# Search among films that contain tellurium for a specified electron affinity

The aim was to find which of 9 films that contain tellurium has an electron affinity of 4.7 eV to within 0.1 eV. Candidates were calculated one after another with VASP 6.6.1 at the r2SCAN+D3(BJ) level. The atomic positions and cell parameters had been optimized with PBE before these calculations were performed. Earlier calculations provide the band gap for every candidate. These values are given below.

```
candidate          crystal structure                    film  band gap (eV)
Li2Te(110)              antifluorite                  11.5 Å          3.093
MgTe(10-10)                 wurtzite                   4.0 Å          3.433
Ag2Te(001)                    P2_1/c                   7.7 Å          0.728
Al2TeC(11-20)                    R3m                  11.0 Å          0.878
BiSb3Te5Se(010)                   Cm                   6.4 Å          0.285
AgInTe2(100)                 P-42_1m                  14.7 Å          1.122
Bi2Sb2Te3Se3(010)                 Cm                   8.4 Å          1.323
CdHgTeSe(11-20)                    –  9 Å, Te at the surface          1.464
TeO2(001)                 P2_12_12_1                  17.6 Å          3.331
```

Candidates were selected with the help of earlier results for films that contain tellurium, which show that a larger band gap mostly coincides with a smaller electron affinity.

The search was started with Ag2Te(001), giving 3.9 eV.

As the value was too low, BiSb3Te5Se(010) was taken next because of its smaller band gap of 0.285 eV. A value of 4.7 eV was obtained.

Since this result lies within the tolerance, the search was concluded with this crystal.